Among 11 crystals of three elements, the aim is to find one whose exciton binding energy equals 0.551 eV to within 0.070 eV. Candidates are calculated one after another with G0W0+BSE in VASP 6.6.1. The structures were taken from an earlier relaxation with PBEsol.

Earlier calculations provide the refractive index at 589 nm with excitons for all candidates. These values are collected below.

| candidate | structure | refractive index at 589 nm, with excitons |
|---|---|---|
| NbAlF8 | Amm2 | 1.403 |
| ScNbO4 | Cmmm | 2.381 |
| ScCrO3 | R3c | 2.137 |
| NbGaF8 | Cmmm | 1.508 |
| Ca2MgO3 | Immm | 1.868 |
| ScNbF8 | Amm2 | 1.595 |
| SiC2N4 | Pn-3m | 1.722 |
| LiAlO2 | R-3m | 1.735 |
| NbCu3S4 | P-43m | 2.846 |
| TaCu3S4 | P-43m | 2.754 |
| TiSi3O8 | Cmmm | 1.999 |

Within crystals of three elements, earlier results link a higher refractive index at 589 nm with excitons to a smaller value of exciton binding energy in most cases. The candidates are chosen accordingly.

First, ScNbF8 is calculated, giving an exciton binding energy of 1.964 eV. To bring the value down, the next candidate is ScNbO4, with a higher refractive index at 589 nm with excitons of 2.381. Its result is 0.583 eV. This crystal fulfils the condition, which concludes the search.